Calculations with PBEsol in Quantum ESPRESSO are used to find the biaxial strain in the (001) plane at which the density of Li2PtH6 (Fm-3m) comes to 4.82 g/cm³, within 0.01 g/cm³. The runs are limited to 0, +1.2, +2.4 and +3.6 %, and no other settings can be calculated.

A first run was made at +3.6 %, giving 4.75 g/cm³. The value obtained so far is too low. Since stretching a crystal usually lowers its density, the next run is made with +1.2 %, which gives 4.90 g/cm³.

According to a straight line through the last two points, the target lies at about +2.5 %. A run at the nearest setting, +2.4 %, yielded 4.82 g/cm³. This agrees with the target of 4.82 g/cm³ within the tolerance. The search is therefore completed, after three runs.